**Biaxial strain in the (0001) plane as a means to set the volume per atom of ZrHf2CN (R3m)**

This section finds the biaxial strain in the (0001) plane at which ZrHf2CN (R3m) has a volume per atom of 14.21 Å³, within 0.02 Å³. The runs use SCAN in VASP. The available runs are limited to -1.5, -1, -0.5 and 0 %.

The search starts at 0 %. This gives 14.52 Å³. The next run uses -1 % and gives 14.31 Å³. This choice follows from the last result, which was too high, and from the fact that stretching a crystal usually gives it more volume. By a linear estimate from the last two runs, the target lies at about -1.48 %. The next run is at -1.5 %, the closest setting. It gives 14.21 Å³. With this, the target is reached. Three runs were needed in total.

Every run described so far appears in the table below, in the order in which it was done.

```
strain (%)  volume per atom (Å³)
0                          14.52
-1                         14.31
-1.5                       14.21
```